Search for a given maximum zone-centre phonon frequency without LO shift among crystals of space group I-4

The question was which of 11 crystals of space group I-4 had a maximum zone-centre phonon frequency without LO shift of 918.45 cm⁻¹, within 20.00 cm⁻¹. The maximum zone-centre phonon frequency without LO shift was calculated for one candidate at a time with PBE in the unnamed plane-wave code.

The volume per atom of each candidate, known from earlier calculations, was as follows.

```
candidate	volume per atom (Å³)
ZnHgSiS4	23.386
ZnHgSiTe4	33.467
BPO4	10.998
AuPS4	23.980
Li2CdSiS4	21.259
Li2CdSiTe4	31.675
BAsO4	11.982
SrZrSnPbO6	14.058
ScPS4	25.613
Ga2CdSe4	27.000
LiIn2CuS4	22.514
```

The choice of candidates followed earlier results for crystals of space group I-4, in which a larger volume per atom mostly came with a lower maximum zone-centre phonon frequency without LO shift.

First, LiIn2CuS4 was taken, giving a maximum zone-centre phonon frequency without LO shift of 364.80 cm⁻¹. The value lay below the target, so BPO4, with a smaller volume per atom (10.998 Å³), followed. It gave 1087.49 cm⁻¹. Drawing a straight line through the previous two results pointed to a volume per atom of about 13.692 Å³. Among those left, SrZrSnPbO6 (14.058 Å³) was closest. Its result was 742.07 cm⁻¹. A straight line through the last two results put the target at a volume per atom of about 12.495 Å³. Of the remaining candidates, BAsO4 came nearest, at 11.982 Å³, and it gave 925.61 cm⁻¹. This was the crystal sought, and the search ended after four runs.